## Notes on pressure and the target mean nearest-neighbour distance of ZnCu (CsCl type)

The mean nearest-neighbour distance of ZnCu (CsCl type) should come to 2.54 Å (tolerance 0.01 Å). The pressure is varied, and each setting is calculated with MACE-MPA-0 in MACE. We can set up runs at 0, 4, 8 and 12 GPa and at no other setting.

Beginning with 0 GPa, the value comes out at 2.57 Å. Pressure usually brings the atoms closer together. With the value too high, that points to 8 GPa as the next setting. Result: 2.51 Å.

The last two runs, joined by a straight line, put the target near 4.0 GPa. Next is 4 GPa, the nearest available, with 2.54 Å. With 2.54 Å at 4 GPa, the search ends.